Tuning the Poisson's ratio of CdSe (zinc blende) by biaxial strain in the (001) plane

Problem: for CdSe (zinc blende), which biaxial strain in the (001) plane brings the Poisson's ratio to 0.359 within 0.001? Each trial is a PBEsol calculation in Quantum ESPRESSO. The search is restricted to -1, -0.5, 0, +0.5 and +1 %, since no other settings can be run.

At 0 %, the first run gives 0.363. One run above the target fixes no direction, so a second is made at +0.5 %, giving 0.361. A linear estimate gives about +1.00 %. The nearest setting that can be run is +1 %. It gives 0.359. This matches 0.359 within the tolerance, which ends the search.